Tuning the band gap of GaAlAs2 (I-42d) by thickness of a film with (110) faces

The target is a band gap of 0.72 eV for GaAlAs2 (I-42d), with a tolerance of 0.01 eV. The setting varied is thickness of a film with (110) faces, and each point is calculated with PBEsol in the unnamed code. No settings other than 6, 10, 14 and 18 Å can be run.

The search begins at 10 Å, with a result of 0.68 eV. The result falls short of the target. A run at 6 Å shows which way to move, giving 0.20 eV.

The result moved away from the target. Reversing direction, the next run at 18 Å returns 0.82 eV. Since the target falls between the values at 10 Å and 18 Å, 14 Å is tried next and gives 0.71 eV. The tolerance is met, and the search concludes.